Searching crystals that contain nitrogen for a target mean nearest-neighbour distance

Our task is to find, among 10 crystals that contain nitrogen, a crystal with a mean nearest-neighbour distance of 2.20 Å, within 0.01 Å. Each candidate is calculated in turn with PET-OMAD-S, using UPET.

To steer the search we use the mean atomic mass, which is already known for every candidate, as shown in the table below.

| candidate | structure | mean atomic mass (u) |
|---|---|---|
| Hf3AlN2 | Immm | 98.41 |
| Sc8AlGaN10 | R-3m | 29.82 |
| Y2GaN3 | P3m1 | 48.26 |
| Nb2MoCN2 | P3m1 | 53.63 |
| ZrTi2Nb2N5 | R3m | 44.28 |
| AlGaAsN | P1 | 46.41 |
| GaCd3N | Pm-3m | 84.19 |
| HfNb3N4 | Pm-3m | 64.15 |
| ScAlInN3 | C2/m | 38.13 |
| Nb2CN | P-6m2 | 52.96 |

Our choice is guided by earlier results for crystals that contain nitrogen, in which a higher mean atomic mass mostly went along with a larger mean nearest-neighbour distance. The first candidate is GaCd3N, and the calculation gives a mean nearest-neighbour distance of 2.46 Å. This is too high, so a crystal with a lower mean atomic mass is chosen next: ScAlInN3, with a mean atomic mass of 38.13 u. It gives 2.12 Å. If we draw a straight line through the last two results, the target falls at a mean atomic mass of roughly 48.97 u. The closest remaining candidate is Y2GaN3, at 48.26 u, which yields 2.10 Å. Against the rule of thumb, the result for Y2GaN3 moved away from the target, so the mean atomic mass alone does not settle the matter. We proceed with the next step. Since the value is too low, the search turns to a higher mean atomic mass, choosing HfNb3N4 (64.15 u). It gives 2.20 Å. That falls within the tolerance, so the search ends here with this crystal after four runs.